**Search among nitrogen interstitials for a chosen defect formation energy**

This entry searches 12 nitrogen interstitials for a defect formation energy of 3.5 eV, within 0.2 eV. Each candidate is calculated in turn with r2SCAN in the unnamed plane-wave code. The table lists the maximum shift of a host atom of each candidate, taken from earlier calculations.

| candidate | crystal structure | defect | max. shift of a host atom (Å) |
|---|---|---|---|
| Hf4BN3 | Pm-3m | N interstitial, cell of 33 atoms | 0.271 |
| Sc3AlIn2N6 | P31m | N interstitial, cell of 37 atoms | 0.224 |
| NbB2 | P6/mmm | N interstitial, cell of 25 atoms | 0.297 |
| MnPt5P | P4/mmm | N interstitial, cell of 29 atoms | 0.130 |
| Al | fcc | N interstitial, cell of 28 atoms | 0.116 |
| Mo | bcc | N interstitial, cell of 33 atoms | 0.354 |
| CrMoCN | P-6m2 | N interstitial, cell of 33 atoms | 0.502 |
| ZrSi2 | Fddd | N interstitial, cell of 37 atoms | 0.271 |
| TiAl6Mo | C2/m | N interstitial, cell of 25 atoms | 0.089 |
| TiNbC | P3m1 | N interstitial, cell of 28 atoms | 0.195 |
| BaGa6Ag | P4/mmm | N interstitial, cell of 33 atoms | 0.422 |
| Sc3GeN2 | P6_3/mmc | N interstitial, cell of 37 atoms | 0.183 |

Earlier results for nitrogen interstitials show that a larger maximum shift of a host atom mostly goes with a higher defect formation energy. This guides the choice of candidates. The first run is for the N interstitial in Hf4BN3. Its defect formation energy is 1.7 eV. Below the target. The search turns to the N interstitial in Mo, whose maximum shift of a host atom is 0.354 Å, a larger value. Its result is 0.6 eV. The result for the N interstitial in Mo moved away from the target, against the rule of thumb. The maximum shift of a host atom is not all that counts. The N interstitial in CrMoCN follows, as its maximum shift of a host atom of 0.502 Å is larger and the last result was too low. The result is 3.5 eV. This crystal is the match. The search took three runs.